## Adjusting the volume per atom of MgZnSe2 (R-3m) by varying the strain along [0001] under uniaxial stress

The task is to find the strain along [0001] under uniaxial stress at which MgZnSe2 (R-3m) has a volume per atom of 20.315 Å³, allowing a deviation of 0.020 Å³. To do so, we perform calculations with PET-OMat-S in UPET. The available settings are limited to -2, -1, 0, +1 and +2 %, and the answer must be sought among these.

Our starting point is 0 %, which gives 20.214 Å³. The value so far is too low. We know that stretching a crystal usually gives it more volume, so the next setting to try is +1 %. It gives 20.321 Å³. This lies within the tolerance, and we stop the search at this point.